**Going through crystals that contain cadmium to hit a chosen volume per atom**

Out of 16 crystals that contain cadmium, which one has a volume per atom of 35.0 Å³, within 0.8 Å³? We calculate volume per atom one candidate at a time with PBE+U in VASP 6.6.1. What we do know up front is the mean atomic mass of every candidate:

```
candidate    structure  mean atomic mass (u)
Gd3AlCdS7         P6_3                    70
Mg2V2CdO8       P2_1/c                    30
Cr2Cd3O7          Cmcm                    46
NaCrCdF6         P-31c                    33
CdCo2SiO5       P4/nmm                    38
MnCdTe2             Cm                   106
Cd2TeS           P-4m2                    96
Gd2CdPt2        P4/mbm                   163
Nb2Mn2Cd2O9      P-3c1                    44
ZnCdFeF6            Cc                    39
V2CdNiO6            P1                    37
InCd2FeO5     P6_3/mmc                    53
Cd2CoWO6        P2_1/c                    56
NbCdFeO5          C2/c                    43
CdCoAgF6         P-31c                    44
Cd4Fe6SbO12       Fmm2                    48
```

Looking at earlier results for crystals that contain cadmium, we see that a higher mean atomic mass usually comes with a larger volume per atom. That tells us where to look.

Our first calculation is for V2CdNiO6, and it gives 11.2 Å³. Since the result is below the target, we pick MnCdTe2 with its higher mean atomic mass of 106 u. That gives 35.0 Å³. So the search stops here: this crystal is the one, found after two runs.